The question here is which of 14 crystals that contain silver has a net spin moment per atom of 0.42 μB, to within 0.03 μB. I calculated the net spin moment per atom of the candidates one after another with WC, using SIESTA 5.4.2. Table 1 lists the mean nearest-neighbour distance of each candidate, taken from earlier calculations.

| candidate | structure | mean nearest-neighbour distance (Å) |
|---|---|---|
| Ti3Ag5 | Amm2 | 2.8046 |
| CoCuAgSn | F-43m | 2.6823 |
| CoAg3 | Imm2 | 2.7310 |
| CoCu5Ag2 | P3m1 | 2.5345 |
| Al2Ni2CuAg5 | Pm | 2.6370 |
| Al2Ni2Cu3Ag3 | Pm | 2.5492 |
| Mn3Zn4Ag | Cmmm | 2.6120 |
| Al2CoAg | P4/mmm | 2.5537 |
| NiCu2Ag | R-3m | 2.5058 |
| TiAg | CsCl type | 2.8045 |
| CoAg | P4/mmm | 2.6438 |
| AlNiCu2Ag | Pm | 2.5499 |
| Ca2AgOsO6 | Fm-3m | 2.1114 |
| NiAgO2 | R-3m | 1.9768 |

Within crystals that contain silver, earlier calculations show that the net spin moment per atom mostly rises together with the mean nearest-neighbour distance, such that a larger mean nearest-neighbour distance means a larger net spin moment per atom. The search followed this trend.

I started the search with NiAgO2, whose net spin moment per atom came out as 0.21 μB. The result lies below the target, which calls for a larger mean nearest-neighbour distance. I took Ca2AgOsO6, at 2.1114 Å, and its calculation gave 0.12 μB. With Ca2AgOsO6, the value went the wrong way, despite the rule of thumb. I conclude that the mean nearest-neighbour distance is not all that counts, and I continued with the remaining candidates. With the result too low, I selected NiCu2Ag, which has a larger mean nearest-neighbour distance of 2.5058 Å. It yielded 0.00 μB. The calculation for NiCu2Ag departs from the rule of thumb, moving away from the target. Other factors besides the mean nearest-neighbour distance evidently play a role. I proceeded with the search. Since the result is below the target, the next candidate was TiAg, with a larger mean nearest-neighbour distance of 2.8045 Å. This gave 0.52 μB. A linear estimate from the last two results places the target near a mean nearest-neighbour distance of 2.7471 Å. The nearest remaining candidate is CoAg3, with 2.7310 Å, which gave 0.43 μB. This crystal is therefore the one I was looking for.